Screening crystals with the rock-salt structure for a set value of band gap

The goal is a crystal with a band gap of 6.8 eV, within 0.2 eV, from among 14 crystals with the rock-salt structure. Each candidate is computed separately using G0W0@PBE in VASP 6.6.1. The structures used here are those obtained by relaxation with PBEsol. The table gives the known mean atomic mass for every candidate.

| candidate | mean atomic mass (u) |
|---|---|
| CsI | 129.9 |
| RbCl | 60.5 |
| KH | 20.1 |
| AgI | 117.4 |
| MgO | 20.2 |
| RbBr | 82.7 |
| LiBr | 43.4 |
| NaF | 21.0 |
| LiI | 66.9 |
| KCl | 37.3 |
| KI | 83.0 |
| NaI | 74.9 |
| LiF | 13.0 |
| RbF | 52.2 |

Previous results for crystals with the rock-salt structure relate the two properties. Those with a higher mean atomic mass mostly have a smaller band gap, and this directs the choice. Starting with CsI, the result is 6.2 eV. A value below the target calls for a lower mean atomic mass. The choice is AgI, whose mean atomic mass is 117.4 u, and its result is 1.3 eV. Contrary to the expected tendency, AgI lies further from the target than before. The mean atomic mass alone does not decide the outcome, and the search goes on. Since the value is too low, the search moves to a lower mean atomic mass. LiBr, with 43.4 u, gives 7.4 eV. A linear estimate places the target at a mean atomic mass of about 50.7 u. Among those not yet calculated, RbF comes closest with 52.2 u. It yields 9.0 eV. The result for RbF moved away from the target, against the rule of thumb. The mean atomic mass is evidently not all that counts. The search continues. Since the value is too high, the search moves to a higher mean atomic mass. RbBr, with 82.7 u, gives 6.9 eV. The result matches the target of 6.8 eV within the tolerance. This crystal is the one looked for.